Which of the 9 crystals that contain titanium has a formation energy of -2.2425 eV/atom? A result within 0.0900 eV/atom is accepted, and the formation energy is obtained for each candidate separately from r2SCAN calculations in the unnamed code. For each candidate, the mean nearest-neighbour distance has been calculated previously. These values are collected in the table.

\begin{tabular}{lrr}
\hline
candidate & structure & mean nearest-neighbour distance (Å) \\
\hline
Ti2Ta3 & I4/mmm & 2.8246 \\
Ti2SnPb3O9 & P4/mmm & 2.1307 \\
TiMo & CsCl type & 2.7306 \\
ScHfTiCuO6 & R3 & 1.9745 \\
TiAl2Rh & P3m1 & 2.6285 \\
Hf2Ti2NbC4N & Imm2 & 2.2010 \\
Ti2NbRu4W & Pmmm & 2.6462 \\
Ti3Al3Co2IrRu3 & Imm2 & 2.5556 \\
TiCo2Mo2Si3 & Cmcm & 2.3291 \\
\hline
\end{tabular}

Earlier results for crystals that contain titanium show that those with a larger mean nearest-neighbour distance mostly have a higher formation energy. This is used to guide the choice of the next candidate.

A first calculation is made for TiAl2Rh, giving -0.4079 eV/atom. The value lies above the target. A candidate with a smaller mean nearest-neighbour distance is therefore needed, and Ti2SnPb3O9, with 2.1307 Å, is calculated, giving -2.1908 eV/atom. This crystal is therefore the one sought, and the search is ended.